# Screening crystals of space group Ia-3 for a given band gap

Among 9 crystals of space group Ia-3, we look for one whose band gap is 1.6 eV, to within 0.2 eV. Each candidate is calculated separately with r2SCAN, using VASP. All structures had first been relaxed with PBEsol, and the calculations were then done on those structures.

We already know the mean atomic mass of each crystal, and the table gives these values.

```
candidate  mean atomic mass (u)
In2O3                        56
Sc2O3                        28
Si                           28
La2O3                        65
Al2O3                        20
Y2O3                         45
Sn                          119
Ga2O3                        37
Ge                           73
```

For crystals of space group Ia-3, earlier results suggest a simple trend: the mean atomic mass and the band gap tend to move in opposite directions, so a higher mean atomic mass mostly means a smaller band gap. We let this trend guide the search. We begin with Sn, which gives 0.0 eV. Since the value is too low, the next candidate should have a lower mean atomic mass. We take Ge, with 73 u, which gives 0.0 eV. That lies below the target, so we look for a lower mean atomic mass. The choice is In2O3, whose mean atomic mass is 56 u, and the result is 1.6 eV. With this, the target of 1.6 eV is met, and the search among the crystals ends.